### Searching crystals that contain palladium for a given bulk modulus

Using PBE in GPAW, I calculate the bulk modulus of 10 crystals that contain palladium one by one until one comes to 82.8 GPa, within 4.0 GPa. Before starting, I list the formation energy of the candidates, which earlier calculations have already provided.

| candidate | formation energy (eV/atom) |
|---|---|
| MgPd (CsCl type) | -0.720 |
| YInPd (half-Heusler) | -0.665 |
| CoPdSi (half-Heusler) | -0.370 |
| Pd3Rh (Cu3Au type) | 0.075 |
| Pd3Ge (Cu3Au type) | -0.371 |
| LiGa2Pd (Heusler) | -0.527 |
| MnPd3 (Cu3Au type) | -0.212 |
| LiMgPd2 (Heusler) | -0.606 |
| PdRu3 (Cu3Au type) | 0.231 |
| PdPtSi (half-Heusler) | -0.661 |

To pick candidates, I rely on what earlier results show for crystals that contain palladium: those with a higher formation energy mostly have a higher bulk modulus.

For YInPd, the first candidate, I get a bulk modulus of 74.3 GPa.

The result is below the target. I therefore choose LiMgPd2, with a higher formation energy of -0.606 eV/atom, and get 84.7 GPa.

With this result I have found the crystal I was looking for.